Matching a set value of minimum optical phonon frequency in a screen of crystals of space group C2

It was to be determined which of 14 crystals of space group C2 has a minimum optical phonon frequency of 53.5 cm⁻¹ within 4.0 cm⁻¹. Candidates were calculated one after the other using UPET 0.3.1 at the PET-OMat-S level. The bulk modulus of each candidate is known from earlier calculations and is listed below.

| candidate | bulk modulus (GPa) |
|---|---|
| AlGa2In3P6 | 68.30 |
| InAu10Bi | 110.15 |
| Al3Cu2Ag | 100.31 |
| Al2Cu2Te3S | 56.08 |
| Zn7Cu3 | 99.02 |
| TiTaSi2Ge2 | 145.17 |
| HfV2O6 | 8.86 |
| TaCrP8 | 114.91 |
| Fe3Ni3C2 | 215.55 |
| In4CuAuSn4 | 47.90 |
| V2AuRuO7 | 91.32 |
| V2FeAuO7 | 75.10 |
| Zr4Si7Ge | 117.17 |
| V2MnCuSe7 | 36.26 |

For crystals of space group C2, it was found earlier that the minimum optical phonon frequency is mostly higher where the bulk modulus is higher. This trend is used in selecting candidates.

The first candidate was AlGa2In3P6, for which a minimum optical phonon frequency of 73.1 cm⁻¹ was obtained.

Since the last result was too high, a candidate with a lower bulk modulus was taken. For V2MnCuSe7 (36.26 GPa), 31.6 cm⁻¹ was obtained.

Drawing a straight line through the previous two results pointed to a bulk modulus of about 53.17 GPa. Among those left, Al2Cu2Te3S (56.08 GPa) was closest. Its result was 55.4 cm⁻¹.

This crystal is therefore the one that was sought, and the search is ended.